The task was to find the pressure at which the mean nearest-neighbour distance of GeSnPb2 (P3m1) reached 2.762 Å, within 0.003 Å. This was answered with calculations using LDA in SIESTA. Calculations were possible only at 0, 1, 2 and 3 GPa, so the search was restricted to these settings.

We started at 0 GPa, which gave 2.782 Å.

The next setting followed from physics: pressure usually brings the atoms closer together. As the value was too high, we ran 2 GPa, which gave 2.742 Å.

The last two runs, joined by a straight line, pointed to about 1.0 GPa. The next run was therefore made at 1 GPa, the nearest available setting, and gave 2.761 Å.

This met the requirement, and no further runs were made.